A search of crystals that contain zinc for a chosen shear modulus

The question is which of 12 crystals that contain zinc has a shear modulus of 52.4 GPa, within 1.0 GPa. The shear modulus is calculated with SevenNet-0 in SevenNet, one candidate at a time.

Earlier calculations have already provided the mean nearest-neighbour distance of every candidate, summarised in the table that follows.

```
candidate    structure  mean nearest-neighbour distance (Å)
Zn2TeSe           P3m1                                2.544
ZnSiO3             R-3                                1.829
Zn3Te2Se         I-4m2                                2.595
Ti2ZnCdO6           R3                                1.940
Zn3CdO4          P-43m                                2.042
TaZn2N3           C2/m                                2.133
HfZnO3             R-3                                2.046
MgZnCd3O5           Cm                                2.067
Mg6Zn3CdO10         Pm                                2.136
Zn3Pt3Sn2           Pm                                2.596
Zn3CdSeS3          R3m                                2.414
Zn2SO            P-4m2                                2.122
```

The choice is guided by earlier results for crystals that contain zinc, in which the shear modulus mostly falls as the mean nearest-neighbour distance rises.

The calculation for HfZnO3, the first candidate, yields a shear modulus of 32.8 GPa. To bring the result up, a crystal with a smaller mean nearest-neighbour distance is needed, and ZnSiO3, with a mean nearest-neighbour distance of 1.829 Å, gives 52.8 GPa. With this the result falls inside the tolerance, which identifies the crystal that was looked for.